Which of the point defects in crystals that contain oxygen has the wanted substitution energy

This entry searches 9 point defects in crystals that contain oxygen for one with a substitution energy of 1.656 eV, within 0.200 eV. Candidates are calculated one by one with HSE06 in the unnamed code. From earlier calculations, the candidates have the following values of change in volume per atom.

```
candidate  crystal structure                      defect  change in volume (%)
YCuO2                   R-3m   S-doped, cell of 52 atoms                   1.8
Ni2SiO4               spinel  Fe-doped, cell of 28 atoms                   0.9
Ti4Bi2O11               C2/m   P-doped, cell of 34 atoms                   6.0
MgO2                    Pa-3  Be-doped, cell of 48 atoms                  −2.2
Li7TaO6                   R3  Se-doped, cell of 56 atoms                   4.4
In2Ge2O7                C2/m   B-doped, cell of 33 atoms                  −3.2
La2O3                  P-3m1  Eu-doped, cell of 45 atoms                  −0.7
LiTaO3                   R3c   P-doped, cell of 40 atoms                   4.3
In2Si2O7               Fd-3m  Ge-doped, cell of 44 atoms                   1.3
```

The choice follows a trend seen in earlier results for point defects in crystals that contain oxygen. There, a larger change in volume per atom mostly means a higher substitution energy. Run 1 is Se-doped Li7TaO6. Its substitution energy comes out as 4.179 eV. This is too high. The next candidate is Ge-doped In2Si2O7, whose change in volume per atom is smaller, at 1.3 %. It gives 3.098 eV. A straight line through the last two results puts the target at a change in volume per atom of about −2.8 %. Of the candidates left, B-doped In2Ge2O7 comes nearest, with −3.2 %. It gives 1.099 eV. Linear estimate: a change in volume per atom of about −1.9 %. Nearest remaining candidate: Be-doped MgO2, with −2.2 %. Result: 1.670 eV. This crystal meets the target. Done.